For Mo5B6 (Cmmm), the biaxial strain in the (001) plane giving a mean nearest-neighbour distance of 2.0820 Å within 0.0030 Å is sought through MACE-MPA-0 calculations in MACE. We considered exclusively the values -3, -1.5, 0, +1.5 and +3 %.

Starting from -1.5 %, the result is 2.0405 Å. The value so far is too low. Since stretching a crystal usually moves its atoms apart, the next run uses +1.5 % and gives 2.0681 Å.

A straight line through the last two runs reaches the target near +3.0 %. The nearest available setting, +3 %, gives 2.0836 Å. The result agrees with the target of 2.0820 Å within the tolerance, and the search is complete.